**Screening crystals that contain lead for a target formation energy**

Which of these 12 crystals that contain lead has a formation energy of −1.4130 eV/atom, within 0.0700 eV/atom? The formation energy is calculated with PBE in CP2K, one candidate at a time. The mean atomic mass of each candidate is already known and listed below.

```
candidate	mean atomic mass (u)
TiRuPb2O6 (I4/m)	66
Cd5PbTeSe2S3 (Cm)	96
Ta6SnPb (Pm-3)	176
CaZrRuPbO6 (F-43m)	54
SrZr2PbO6 (P4mm)	57
Pb6TeSe3S2 (Cm)	139
MoPbO4 (I4_1/a)	61
Pb4Bi2O9 (P-3m1)	93
SnPbSeS (Pmm2)	109
CaPb2TeO6 (Fm-3m)	68
ZnIn2PbO6 (P-6m2)	60
Ca2PbH6 (P-3m1)	33
```

For crystals that contain lead, earlier results point to a simple pattern: the mean atomic mass and the formation energy tend to rise together. A higher mean atomic mass mostly means a higher formation energy, and the choice follows from that.

Starting with SnPbSeS, the calculation gives −0.4948 eV/atom.

That is too high, so the next candidate has a lower mean atomic mass: TiRuPb2O6, with 66 u. It gives −1.6301 eV/atom.

A linear estimate based on the last two results gives a mean atomic mass of about 74 u. Since CaPb2TeO6 is nearest among those left, at 68 u, it is calculated next and gives −1.3815 eV/atom.

That matches −1.4130 eV/atom within the tolerance, so this crystal is the one sought, found after three runs.